Can one of 15 crystals that contain magnesium reach a maximum zone-centre phonon frequency without LO shift of 381.4 cm⁻¹? A match within 30.0 cm⁻¹ counts. We test candidates one after another with PET-OMat-S+D3(BJ), run in UPET. Earlier calculations give the mean nearest-neighbour distance of each candidate. The table lists them.

| candidate | structure | mean nearest-neighbour distance (Å) |
|---|---|---|
| Mg2PI | R-3m | 2.714 |
| MgTe2 | Pa-3 | 2.822 |
| MgB2Br8 | P-3m1 | 2.078 |
| Mg4ZnO5 | I4/mmm | 2.104 |
| MgZnSe2 | R3m | 2.478 |
| MgZnTe2 | P3m1 | 2.677 |
| Mg3ZnTe4 | P-43m | 2.704 |
| MgHgBr2Cl2 | Cm | 2.612 |
| MgMn2O8 | P-3m1 | 1.644 |
| Mg2SiO4 | P-3m1 | 1.776 |
| CaMgSi | Pnma | 2.823 |
| Mg3Te2Se | P3m1 | 2.667 |
| MgPbN2 | R-3m | 2.300 |
| MgCdGe2P4 | I-4 | 2.381 |
| MgCdSn2P4 | I-4 | 2.522 |

Among crystals that contain magnesium, a larger mean nearest-neighbour distance mostly goes with a lower maximum zone-centre phonon frequency without LO shift, according to earlier results. The search uses this to pick the next candidate.

MgMn2O8 comes first. It gives 1013.0 cm⁻¹. That is too high. So the next crystal should have a larger mean nearest-neighbour distance. We pick MgHgBr2Cl2, with 2.612 Å. It gives 271.8 cm⁻¹. A linear estimate puts the ideal mean nearest-neighbour distance at about 2.469 Å. Among those left, MgZnSe2 is nearest with 2.478 Å. It gives 299.8 cm⁻¹. A linear estimate points to a mean nearest-neighbour distance near 2.087 Å. The nearest remaining candidate is MgB2Br8, with 2.078 Å. Its result is 629.9 cm⁻¹. A straight line through the last two results puts the target at a mean nearest-neighbour distance of about 2.379 Å. Of the crystals left, MgCdGe2P4 comes closest, at 2.381 Å. It gives 385.4 cm⁻¹. The result is within the tolerance of the target value. This crystal is the answer.